At which thickness of a film with (001) faces does the minimum direct gap of SiO2 (P4_12_12) come to 3.392 eV, within 0.020 eV? Calculations with LDA, run in VASP, are used to answer this. No settings other than 5.2, 6.9, 8.6 and 10.3 Å are available for runs.

The search begins at 8.6 Å, which gives 3.664 eV. This is too high. With one run, the direction is not yet known, so a second run is made at 5.2 Å, giving 3.382 eV. This is close enough to the target. The search was completed in two runs.